## Matching a wanted band gap within a set of crystals of space group Cm

The task is to find, among 14 crystals of space group Cm, a crystal with a band gap of 2.895 eV, within 0.100 eV. We calculate the band gap for one candidate after another, with SCAN in VASP.

The following table shows the mean atomic mass for all candidates, taken as known.

```
candidate,mean atomic mass (u)
GaIn5As3P3,80
WMoSi2Ge2,80
TiWCN,64
Si9Ge,33
Si6GeSn5,70
TaVCr3N5,46
SiGeN2O,29
AlGa3In2N6,46
ZrHf5C3N3,88
Al3Ga2InPN5,36
Al3Ga2InN6,35
ZnCdSn2O6,51
Si4GeSn3,68
Al3Ga2InP6,43
```

For crystals of space group Cm, earlier results suggest a simple trend: the mean atomic mass and the band gap tend to move in opposite directions, so a higher mean atomic mass mostly means a smaller band gap. We let this trend guide the search.

Our starting candidate is TiWCN. Its band gap turns out to be 0.000 eV. Since the value is too low, the next candidate should have a lower mean atomic mass. We take Si9Ge, with 33 u, which gives 0.797 eV. The result is below the target. We therefore choose a candidate with a lower mean atomic mass, namely SiGeN2O at 29 u, and obtain 4.226 eV. At this point the search has found no crystal that fits. The wanted mean atomic mass should lie between 29 u and 33 u, as the results and the guiding rule indicate, and no candidate left to try lies in that range. Across three runs, the closest value was 4.226 eV, for SiGeN2O.